The aim is to find, among 12 crystals of space group Pnnm, one whose Young's modulus is 172.95 GPa to within 5.00 GPa. Each candidate is calculated in turn with PET-OMat-S, using UPET. We already have the formation energy for all candidates from earlier calculations. Here they are:

```
candidate	formation energy (eV/atom)
CoNiAs2	-0.260
CoCuGe2	-0.049
CuAuSn2	-0.123
NiAg3	0.167
IrTe2	-0.233
CrGeTe2	0.003
Rh2B	-0.272
FeHSe2	-0.116
CuPtSn2	-0.341
Ag3Pt	-0.015
Ag2B	0.756
Pt2B	-0.256
```

Among crystals of space group Pnnm, a higher formation energy has mostly gone with a lower Young's modulus in earlier results. We use that to guide the choice. The search begins with IrTe2. Its Young's modulus is 90.23 GPa. Below the target. Rh2B has a lower formation energy, -0.272 eV/atom, and gives 173.22 GPa. So this is the one, and no further candidates need checking.